Search for a target density among crystals that contain titanium

The question is which of 12 crystals that contain titanium has a density of 4.44 g/cm³, within 0.30 g/cm³. The density is calculated with PBE in CP2K 2026.2, one candidate at a time.

The table below gives the known mean atomic mass of every candidate.

```
candidate         mean atomic mass (u)
TiTaMo (Imma)                      108
TiRe (Cmmm)                        117
Ti3AlNi4 (Im-3m)                    51
Ti2CN (R3m)                         30
BaTi2PbO6 (I4mm)                    54
KTiTlF6 (P3m1)                      45
TiMoS5 (Pm)                         43
Rb2TiF6 (P-3m1)                     37
TiPO4 (Cmcm)                        24
ZrTiO4 (R-3m)                       34
ZrTiGe2 (Pmma)                      71
TiW (CsCl type)                    116
```

The choice was guided by earlier results for crystals that contain titanium, in which a higher mean atomic mass usually accompanied a higher density.

The first candidate is TiW, whose density comes out as 12.01 g/cm³.

This is too high, so a crystal with a lower mean atomic mass is taken next: Rb2TiF6, with a mean atomic mass of 37 u. It gives 3.54 g/cm³.

From the last two results, a linear estimate points to a mean atomic mass of about 45 u. Among the crystals not yet calculated, KTiTlF6 lies nearest, at 45 u, and gives 4.48 g/cm³.

Its result meets the target of 4.44 g/cm³ within the tolerance, which identifies it as the crystal sought.